We look for the pressure that brings the lattice parameter a of ScAl2 (cubic Laves) to 7.4732 Å (tolerance 0.0100 Å), using PBEsol in VASP 6.6.1. Runs are possible only at 0, 2.5, 5 and 10 GPa.

A run at 10 GPa opens the search with 7.3074 Å.

Because pressure usually shortens the lattice parameters, a value that is too low calls for a step toward 5 GPa. That run yields 7.4085 Å.

A straight line through the last two results puts the target at roughly 1.8 GPa. At 2.5 GPa, the nearest setting available, the value is 7.4663 Å.

That is within the tolerance. The search ends after three runs.